Finding which of the 10 crystals of 5 elements has an effective electron mass of 0.111 mₑ, within 0.020 mₑ, meant calculating the candidates one after the other, which I did with PBE in Quantum ESPRESSO. For each candidate, the band gap is known from earlier calculations. Here they are:

| candidate | band gap (eV) |
|---|---|
| Al5GaIn6As2P10 (P1) | 1.056 |
| BaSrZrTiO6 (Pmmm) | 2.276 |
| ZrSiGe3SnN8 (Pm) | 1.416 |
| NaLiSi2Ge2N6 (Cm) | 3.335 |
| Al2GaInCu4O8 (P2/m) | 1.099 |
| RbLaZrHfO6 (Amm2) | 3.240 |
| LuScSiGeO7 (P1) | 4.580 |
| Sc2AlIn2BN6 (Cm) | 1.315 |
| NbVZnCdO7 (P1) | 2.848 |
| HfSiGeSnO8 (P2) | 2.360 |

In earlier results for crystals of 5 elements, the ones with a larger band gap mostly have a larger effective electron mass too, so I picked candidates with that in mind.

1. My first choice was HfSiGeSnO8, and its effective electron mass turned out to be 0.324 mₑ.
2. To bring the value down, the next candidate needed a smaller band gap, so I took ZrSiGe3SnN8 (1.416 eV), which gave 0.295 mₑ.
3. This was too high, which called for a smaller band gap. I chose Al2GaInCu4O8 at 1.099 eV, and the result was 0.537 mₑ.
4. Al2GaInCu4O8 did not behave as the rule of thumb suggested and moved the result away from the target. Evidently the band gap is not the whole story, and I kept going. Being too high, the result pointed to a crystal with a smaller band gap. That was Al5GaIn6As2P10, at 1.056 eV, with a result of 0.107 mₑ.

That makes this crystal the one being looked for, and the search stops here.